The strain along [1-100] under uniaxial stress required for a chosen transverse strain in AlGaO3 (R3c)

For AlGaO3 (R3c), which strain along [1-100] under uniaxial stress brings the transverse strain to -0.27 %, within 0.03 %? Each trial is a PBEsol calculation in the unnamed plane-wave code. The available settings are -1, -0.5, +0.5 and +1 %. There are no runs at any other setting.

The first calculation, at +0.5 %, yields -0.14 %.

We know that a crystal that is stretched in one direction usually shrinks across it. With the current value too high, that points to +1 %, and the run there gives -0.27 %. Inside the tolerance. The search finishes after two runs.